# Ni2AsP (P-6m2): biaxial strain in the (0001) plane required for a target Fermi velocity

We seek the biaxial strain in the (0001) plane at which the Fermi velocity of Ni2AsP (P-6m2) reaches 5.54 ×10⁵ m/s within 0.06 ×10⁵ m/s, using calculations with PBEsol in VASP. Runs exist for 0, +1, +2 and +3 % and for no other setting.

The first run, at 0 %, gives 5.65 ×10⁵ m/s. The first run used an extreme setting and gave a value above the target, so only settings on one side remain. The next is +2 %, which gives 5.16 ×10⁵ m/s.

The results at 0 % and +2 % bracket the target. A run at +1 %, between the two, gives 5.37 ×10⁵ m/s. The search ends without a match: 0 % and +1 % are adjacent settings whose results bracket 5.54 ×10⁵ m/s, but both lie outside the tolerance. 0 % comes closest, at 5.65 ×10⁵ m/s, and a straight line between the two results meets the target near +0.4 %.